On the effective electron mass of crystals of four elements and the search for a target value

We search 13 crystals of four elements for an effective electron mass of 0.29 mₑ, allowing a tolerance of 0.05 mₑ. Each candidate is treated individually with SIESTA at the LDA level. Structural relaxation preceded the present calculations and was carried out with r2SCAN. For each candidate, the band gap has been determined in earlier calculations. These values are collected below.

```
candidate           band gap (eV)
NaIn2AgSe4 (I-4)             0.57
Cd6Te3SeS2 (Cm)              0.33
Sc2ZnGeO6 (P-6m2)            0.46
NaLi3PbO4 (P-1)              1.48
Mg2GeSnO4 (Cm)               1.74
Sc2AlBiO6 (R3)               2.53
ScIn3Bi2N6 (C2)              0.45
BaSn2PbO6 (P4/mmm)           0.68
Sc2ZrPbO6 (R32)              2.30
Zr4NiPt3Ge4 (R3m)            0.88
Ba3Hf2SnO9 (P-3m1)           4.19
ZrHfSn2O8 (P2)               2.89
KScAg4O4 (I-4m2)             1.05
```

For crystals of four elements, prior data suggest that the band gap and the effective electron mass rise together: a larger band gap mostly coincides with a larger effective electron mass. This relation is used to guide the search. Calculation of the effective electron mass of Zr4NiPt3Ge4, the first candidate, gives 1.26 mₑ. With the result too high, ScIn3Bi2N6 is selected for its smaller band gap (0.45 eV). Its calculated value is 0.28 mₑ. Its result meets the target of 0.29 mₑ, so this is the crystal that was looked for.